Searching crystals that contain lithium for a chosen maximum zone-centre phonon frequency without LO shift

Which of 13 crystals that contain lithium has a maximum zone-centre phonon frequency without LO shift of 545.3 cm⁻¹, within 20.0 cm⁻¹? We calculate the maximum zone-centre phonon frequency without LO shift for one candidate at a time with MACE-MPA-0 in MACE.

We already know the volumes per atom from earlier calculations. They are:

```
candidate,volume per atom (Å³)
CaLiHfNbO6 (F-43m),13.3
LiCuBi2S6 (R3),21.7
LiIn4Cu (I422),21.1
Li2NbF6 (P-31m),11.9
Li4In2CoCu (R3m),15.6
Li2GaInO4 (P-6m2),12.6
LiPb2BiO6 (R3),14.4
Li3InB (Pm-3m),16.3
LiYTeSe (P3m1),26.4
Li3N (P6_3/mmc),8.6
LiHf2BiO6 (Fm-3m),13.8
Li2TaPO6 (R3),9.2
CaLi4ZnSn2 (R-3m),20.0
```

Among crystals that contain lithium, those with a larger volume per atom mostly have a lower maximum zone-centre phonon frequency without LO shift, according to earlier results. The search follows this.

First comes CaLi4ZnSn2, with a result of 336.5 cm⁻¹. The value is too low. Next comes Li4In2CoCu, whose volume per atom is smaller, at 15.6 Å³. It gives 384.0 cm⁻¹. The result falls short of the target, so a smaller volume per atom is needed. Li2NbF6 has 11.9 Å³ and gives 540.6 cm⁻¹. This crystal fits. No further candidate is needed.